Target: a lattice parameter a of 3.2021 Å ± 0.0030 Å for ZrN (rock salt). The setting varied is share of Zr replaced by Sc, and each run is a PBEsol calculation in VASP. The available settings are limited to 0, 33.3, 66.7 and 100 %.

The first run, at 0 %, gives 3.2198 Å. The first run used a setting at one end of the available range, and its value was too high. Only settings on one side therefore remain, and the next is 66.7 %, which gives 3.1811 Å. Drawing a straight line through the last two results puts the target near 31 %. At 33.3 %, the nearest setting available, the value is 3.2040 Å. The result falls within the tolerance, which completes the search.